## Lattice parameter c of ZrHf4O10 (C2/m) as a function of pressure

This search seeks the pressure at which the lattice parameter c of ZrHf4O10 (C2/m) equals 8.7001 Å within 0.0050 Å, computed with WC in SIESTA 5.4.2. Calculations are available only at 0, 2.5, 5 and 10 GPa.

Starting at 2.5 GPa gives 8.7138 Å. With the value too high, the next step follows from physics: pressure usually shortens the lattice parameters. Hence 10 GPa, giving 8.6389 Å. A straight line through the last two runs reaches the target at about 3.9 GPa. The nearest available setting, 5 GPa, gives 8.6899 Å. The search ends without a match. The target of 8.7001 Å falls between the results for 2.5 GPa and 5 GPa, adjacent settings, yet neither is within tolerance. The nearest is 5 GPa (8.6899 Å). Interpolating linearly, the target would be reached at about 3.9 GPa.